Among 15 crystals that contain selenium, the aim was to find one with a minimum direct gap of 0.77 eV within 0.08 eV. The minimum direct gap was calculated for one candidate at a time with PBE in VASP. The table below gives the formation energy for each candidate, as obtained in previous calculations.

| candidate | structure | formation energy (eV/atom) |
|---|---|---|
| ZnCd3Se4 | P3m1 | −0.62 |
| TeSe | C2 | −0.02 |
| Zn2Hg2SeS3 | Pmm2 | −0.44 |
| Cd3Te2Se | P3m1 | −0.50 |
| ZnCd3HgTe4Se | C222 | −0.42 |
| Na3BiSe3 | P2_13 | −0.85 |
| CaZnSe2 | P3m1 | −1.14 |
| Mg2Zn5SeS6 | R3m | −0.94 |
| Zn6Te4SeS | C222 | −0.53 |
| NaLi2TiCuSe4 | P-42m | −1.05 |
| Cd3SeS2 | Cm | −0.63 |
| SnPb6Te6Se | R3m | −0.41 |
| Mg4TeSe2S | Pm | −1.18 |
| Cd2SeSO8 | Pm | −1.10 |
| CaTiSeO2 | Amm2 | −2.34 |

Among crystals that contain selenium, earlier results showed that the minimum direct gap was mostly smaller where the formation energy was higher, and candidates were chosen accordingly. A first calculation for CaZnSe2 yielded a minimum direct gap of 1.32 eV. As the last result was too high, the search moved to a higher formation energy and took Na3BiSe3 (−0.85 eV/atom), giving 1.93 eV. Contrary to the expected trend, Na3BiSe3 gave a value further from the target, which showed that the formation energy was not the sole factor. The search was continued. The next candidate, TeSe, was chosen for its higher formation energy of −0.02 eV/atom, because the previous value was too high. It gave 0.52 eV. According to a linear estimate, the target corresponded to a formation energy of about −0.17 eV/atom. The next candidate was SnPb6Te6Se (−0.41 eV/atom), which gave 0.63 eV. The value was below the target. A crystal with a lower formation energy, Cd3Te2Se at −0.50 eV/atom, was calculated next and yielded 0.25 eV. The result for Cd3Te2Se moved away from the target, against the rule of thumb, so the formation energy did not determine the outcome by itself. The search continued. Since the value fell short of the target, the next candidate had a lower formation energy. This was Cd3SeS2 (−0.63 eV/atom), which gave 0.82 eV. This crystal was therefore the one sought, and the search ended.